### Setting the effective electron mass of Si5GeN8 (I-4) by adjusting the biaxial strain in the (110) plane

Problem: at which biaxial strain in the (110) plane does the effective electron mass of Si5GeN8 (I-4) reach 0.659 mₑ, within 0.010 mₑ? I answer this with PBE calculations in VASP. The settings available to me are 0, +1, +2 and +3 %, and nothing in between.

I start at 0 %, which gives 0.738 mₑ.

Starting from the extreme setting gave a value that is too high, so I move inward to +1 %. The result is 0.663 mₑ. With this I have met the target of 0.659 mₑ after two runs.